## Search among crystals that contain indium for a crystal with a set Debye temperature

The question addressed is which of 13 crystals that contain indium has a Debye temperature of 179 K, within 10 K. The Debye temperature is calculated one candidate at a time with PET-OMat-S in UPET.

The mean atomic mass of each candidate is already known and is listed below.

```
candidate         structure  mean atomic mass (u)
Al3In5Sb6P2              Pm                 90.47
Al8GaInAs10              Cm                 57.48
GaIn2Sb2As            I-4m2                102.97
InAgAu         half-Heusler                139.89
Y2AlInN4              P-4m2                 46.96
ScIn2Cu3O6             C2/m                 46.77
In8CdHgSb8Se2            Cm                118.18
NaScInHg             P4/nmm                 95.84
Zn2In2Se3S           P4/mmm                 78.67
GaIn3N4                  Pm                 58.78
Sc2Ga2InN5             R-3m                 41.42
Ga3In3SbP5               Pm                 69.19
In6SbAs5               P3m1                 98.77
```

In choosing candidates, use is made of earlier results for crystals that contain indium, in which a lower Debye temperature was mostly found where the mean atomic mass was higher.

1. A first calculation was made for Y2AlInN4, giving 401 K.
2. That is too high, so the next candidate should have a higher mean atomic mass: NaScInHg, with a mean atomic mass of 95.84 u. It gives 205 K.
3. A linear estimate from the last two results places the target near a mean atomic mass of 102.32 u. The closest remaining candidate is GaIn2Sb2As, at 102.97 u, for which 212 K was obtained.
4. Contrary to the rule of thumb, GaIn2Sb2As gave a value further from the target, which shows that the mean atomic mass does not decide the matter alone. The search was then continued. Since the result was too high, In8CdHgSb8Se2 was chosen next for its higher mean atomic mass of 118.18 u. A value of 175 K was obtained.

This crystal is therefore taken to be the one sought, and the search is concluded after four runs.